Let's find which of 11 crystals of three elements reaches an effective electron mass of 0.662 mₑ, within 0.030 mₑ. The effective electron mass of each candidate comes from r2SCAN in VASP, one at a time. The table below lists the band gap for every candidate, taken from earlier calculations.

```json
[
  {"candidate": "Zr3Sn3N8 (R3)", "band gap (eV)": 1.48},
  {"candidate": "AlGa2N3 (Immm)", "band gap (eV)": 1.93},
  {"candidate": "GaB3N4 (P-43m)", "band gap (eV)": 4.21},
  {"candidate": "LaScO3 (R-3c)", "band gap (eV)": 4.63},
  {"candidate": "InBN2 (R3m)", "band gap (eV)": 1.18},
  {"candidate": "AlPSe4 (I-4)", "band gap (eV)": 1.69},
  {"candidate": "Li4I3Br (Pm-3m)", "band gap (eV)": 4.90},
  {"candidate": "Ba3WO6 (R-3)", "band gap (eV)": 3.42},
  {"candidate": "Ag2PtCl6 (Fm-3m)", "band gap (eV)": 1.66},
  {"candidate": "Sr3Hf2O7 (I4/mmm)", "band gap (eV)": 4.23},
  {"candidate": "LiInTe2 (R3m)", "band gap (eV)": 0.36}
]
```

The choice is guided by earlier results for crystals of three elements, in which a larger band gap mostly came with a larger effective electron mass.

1. First we calculate Ag2PtCl6. The result is 0.537 mₑ.
2. The result is below the target, so we pick a crystal with a larger band gap, namely AlPSe4 at 1.69 eV, and get 0.661 mₑ.

So this crystal is the match, and the search ends after two runs.